## Screening crystals that contain iodine by electronic permittivity

Using PBE+D3(BJ) in the unnamed code, I calculated the electronic permittivity for one candidate at a time, to find which of 15 crystals that contain iodine reaches 11.631 within 0.300.

As a starting point, here are the band gaps of the candidates from earlier calculations.

```
candidate,structure,band gap (eV)
SbI3,R-3,2.0
La2I3Cl3,Amm2,1.9
Be2I3Br,Cm,4.1
ZrHfP2I2,Pm,1.4
ZnHgI4,P-4m2,1.6
ZrHfI8,P2,1.8
LiAsI4,C2/m,1.4
Zr3HfP4I4,P3m1,1.4
BiSI,Pnma,1.7
Be2IBr3,Cm,4.9
ZrHf3P4I4,P3m1,1.5
HfPI,P3m1,1.5
LiYI2F2,R3m,1.5
ZrPI,P3m1,1.4
CdPbI4,P3m1,1.9
```

Earlier results for crystals that contain iodine show that those with a larger band gap mostly have a lower electronic permittivity. I used this to guide the choice of candidates.

Starting with ZrPI, I obtained an electronic permittivity of 12.563. That is too high, so I took a crystal with a larger band gap next: BiSI, with a band gap of 1.7 eV. It gave 10.406. That is too low, so I took a crystal with a smaller band gap next: ZrHf3P4I4, with a band gap of 1.5 eV. It gave 11.595. This is the crystal I was looking for, so the search ends here.